Which of 11 point defects in crystals that contain aluminium has a substitution energy of 2.3 eV, within 0.2 eV? The substitution energy is calculated with PBEsol in VASP, one candidate at a time. From earlier calculations, the distance to the site's neighbours of every candidate is already known.

| candidate | crystal structure | defect | mean distance to neighbours (Å) |
|---|---|---|---|
| GaAl3N4 | P-43m | Zn-doped, cell of 32 atoms | 2.0024 |
| YAl3 | Cu3Au type | Zn-doped, cell of 32 atoms | 2.9760 |
| AlGa2As2P | I-4m2 | Si-doped, cell of 30 atoms | 2.3799 |
| AlInAs2 | P3m1 | Mg-doped, cell of 36 atoms | 2.5921 |
| LiAlS2 | R3m | Sn-doped, cell of 28 atoms | 2.6378 |
| LiAlO2 | R-3m | P-doped, −0.75% biaxial strain in the (0001) plane, cell of 28 atoms | 2.2527 |
| TiAl4Mo | C2/m | W-doped, cell of 24 atoms | 2.8021 |
| Al2Pt | I4/mmm | Ag-doped, +1% biaxial strain in the (001) plane, cell of 24 atoms | 2.6385 |
| AlIn3As3P | P3m1 | Cd-doped, cell of 32 atoms | 2.5557 |
| TaAlNiAg | F-43m | Au-doped, cell of 32 atoms | 2.7844 |
| AlGaIn2O6 | P-6m2 | Sn-doped, cell of 30 atoms | 2.1181 |

Within point defects in crystals that contain aluminium, distance to the site's neighbours and substitution energy mostly move in opposite directions in earlier results, with a larger distance to the site's neighbours giving a lower substitution energy. This guides which candidate comes next.

The first calculation, for Zn-doped GaAl3N4, gives 4.4 eV. Too high, so the search moves to a larger distance to the site's neighbours. P-doped LiAlO2, at 2.2527 Å, gives 9.9 eV. Against expectation, the value for P-doped LiAlO2 moves off target. Other factors besides distance to the site's neighbours play a part, and the search goes on. Since the value is too high, W-doped TiAl4Mo follows, with its larger distance to the site's neighbours of 2.8021 Å. The result is 0.6 eV. The last two results, joined by a straight line, suggest a distance to the site's neighbours of about 2.7017 Å. Among the remaining crystals, Ag-doped Al2Pt at 2.6385 Å is closest. It gives 2.4 eV. This crystal is the one that was looked for, so the search ends here.